## Searching crystals of four elements for a target effective hole mass

Among 14 crystals of four elements, we want the one whose effective hole mass lies within 0.05 mₑ of 1.33 mₑ. We calculate the effective hole mass for one candidate at a time with LDA, using SIESTA 5.4.2. Before these calculations, all structures had been relaxed with rev-vdW-DF2.

Earlier calculations give the following values of minimum direct gap for the candidates:

```
candidate    structure  minimum direct gap (eV)
GeBiSbTe4          R3m                     0.38
WMoTe3Se          P3m1                     0.68
ScGe2SbTe5        P3m1                     0.40
AlB5P2N4          P3m1                     0.91
TaAlPb2O6       P4/mmm                     1.34
Sc2GeSb2Te7       P3m1                     0.52
MgGeSn2O4           Cm                     1.90
WMoTe2Se2           Cm                     0.99
GeSnPI          Pmn2_1                     0.95
Ge4TeSe2S           Pm                     0.62
Ge2Sn2Se3S          Pm                     0.82
AlB3AsN3          Imm2                     2.02
HfSn2Se4S2        P3m1                     0.86
AlB5P3N3         P-6m2                     0.57
```

In earlier results for crystals of four elements, candidates with a larger minimum direct gap mostly showed a larger effective hole mass. That trend guides the selection here. First up is AlB5P2N4, with a calculated effective hole mass of 0.49 mₑ. That is below the target, so the next candidate should have a larger minimum direct gap: MgGeSn2O4, whose minimum direct gap is 1.90 eV. It gives 1.53 mₑ. Too high. We move to a crystal with a smaller minimum direct gap, namely WMoTe2Se2 (0.99 eV), which gives 1.34 mₑ. This crystal meets the target of 1.33 mₑ within the tolerance, so it is the one we were looking for, found after three runs.